**Search over share of Ta replaced by V for the wanted heat capacity at 300 K of TaB2 (P6/mmm)**

We want the share of Ta replaced by V at which the heat capacity at 300 K of TaB2 (P6/mmm) comes to 17.0 J/(K·mol of atoms), give or take 0.1 J/(K·mol of atoms), and we are finding it with PET-OMAD-S in UPET 0.3.1. For now, the set of settings we can run is limited to 0, 33.3, 66.7 and 100 %.

At 100 %, the starting point, the result is 15.2 J/(K·mol of atoms).

A value that is too low from the very end of the range narrows things down to one side. Our next run therefore used 33.3 %, and it returned 16.4 J/(K·mol of atoms).

The value moved toward the target but fell short, so the next run is further along, at 0 %, giving 17.0 J/(K·mol of atoms).

This is close enough to the target of 17.0 J/(K·mol of atoms), and we stop after three runs.